Thickness of a film with (100) faces as a control on the mean nearest-neighbour distance of Ti2O3 (Pnma)

We sought the thickness of a film with (100) faces at which the mean nearest-neighbour distance of Ti2O3 (Pnma) reached 2.0007 Å to within 0.0030 Å, using PBE calculations in Quantum ESPRESSO. Only the settings 3.9, 7.9, 11.8 and 15.8 Å were accessible to the calculations.

The first run, at 3.9 Å, gave 1.9546 Å. Because the first run, at an extreme setting, already gave a value that was too low, the search could only move in one direction. 7.9 Å came next and gave 1.9934 Å. Moving further in the same direction, we ran at 11.8 Å and obtained 2.0008 Å. This met the target of 2.0007 Å within the tolerance after three runs in total.